Using SIESTA with LDA, I determine at which biaxial strain in its plane the band gap of Hf2TeSeS2 (single layer) is 0.581 eV, to within 0.008 eV. The geometries had been relaxed with r2SCAN before I ran these calculations. The protocol allows runs at 0, +0.5, +1 and +1.5 % and at no other settings.

My first calculation is at 0 %, with a result of 0.522 eV. Because the starting setting was already at the edge of the range and its result was too low, the search can only move in one direction. I take +1 % and obtain 0.630 eV. Drawing a straight line through the last two runs puts the target at roughly +0.55 %. I take +0.5 %, the nearest available, and get 0.577 eV. With this the target is met, and I close the search after three runs.